**Finding the biaxial strain in the (010) plane that gives SnO (Pmn2_1) the wanted minimum direct gap**

At what biaxial strain in the (010) plane does the minimum direct gap of SnO (Pmn2_1) come to 2.51 eV, to within 0.01 eV? I looked for it with HSE03, run in the unnamed plane-wave code. Before these calculations, the structures were relaxed with r2SCAN+rVV10. The runs are limited to -3, -2, -1 and 0 %.

I started at -2 %. That gives 2.42 eV. The result falls short of the target. One run can't tell me which way to move, so I tried 0 % as well. It came out at 2.60 eV.

The linear estimate from the last two runs is about -1.0 %. I used -1 %, the closest setting, and got 2.51 eV. This one is within the tolerance. The search is finished.